We look among 10 crystals that contain selenium for one with a mean nearest-neighbour distance of 2.51 Å, to within 0.01 Å. Each candidate is calculated separately with Stillinger-Weber in LAMMPS. The mean atomic mass is already known for every candidate and is listed below.

```
candidate    structure  mean atomic mass (u)
Zn2HgSe3    I2_12_12_1                    95
Hg6Se5S           P3m1                   136
Zn3Te2Se          P3m1                    88
Cd3HgSe2S2        P3m1                    95
Hg5TeSe3S         Imm2                   140
Zn2SeS           I-42m                    60
Cd6Te5Se            Cm                   116
Cd8Se3S5          P3m1                    81
Hg4Se3S             Pm                   134
Zn3HgSe2S2        P3m1                    77
```

Earlier results for crystals that contain selenium show that those with a higher mean atomic mass mostly have a larger mean nearest-neighbour distance. We use this to guide the choice of the next candidate.

The first candidate is Zn3Te2Se, and its mean nearest-neighbour distance comes out at 2.55 Å. That is above the target, so the next candidate should have a lower mean atomic mass: Zn3HgSe2S2, whose mean atomic mass is 77 u. It gives 2.42 Å. According to a straight line through the two most recent results, the target corresponds to a mean atomic mass of about 85 u. The candidate closest to this value is Cd8Se3S5, with 81 u, and it produces 2.54 Å. The search ends without a result. Its guiding rule points to a mean atomic mass in the range 77 u to 81 u, but the list of untried candidates contains nothing in that range. For reference, the closest value obtained was 2.54 Å, for Cd8Se3S5.